I ran PET-OMat-S+D3(BJ) in UPET to find the pressure at which Sr6ZnRu2O12 (C2/m) reaches a lattice parameter b of 5.441 Å. The tolerance was 0.009 Å. At the moment the only settings I can compute are 0, 3, 6 and 9 GPa.

I started at 3 GPa. That gives 5.520 Å. The current value is too high. The relevant fact here is that pressure usually shortens the lattice parameters. Following it, the next setting is 6 GPa. That run gives 5.467 Å. The change went the right way but fell short. Going on to 9 GPa gives 5.420 Å. So there is no setting that works. 5.441 Å lies between what 6 GPa and 9 GPa give, and they are adjacent. Both results are outside the tolerance. Of the two, 9 GPa is closer at 5.420 Å. A straight-line estimate gives about 7.7 GPa for the target.